## Locating the biaxial strain in the (110) plane at which Ir (fcc) attains a given volume per atom

Using PET-OMAD-S in UPET, we determined the biaxial strain in the (110) plane required for the volume per atom of Ir (fcc) to equal 14.4 Å³ within 0.1 Å³. Runs are available at -3, -1.5, 0, +1.5 and +3 % and at no other settings.

The search started at -1.5 %, where the value obtained was 13.7 Å³.

The value obtained so far was too low. Since stretching a crystal usually gives it more volume, the next run used +1.5 %, which gave 14.4 Å³.

The result is within the tolerance, and no further runs were needed. In total the search took two runs.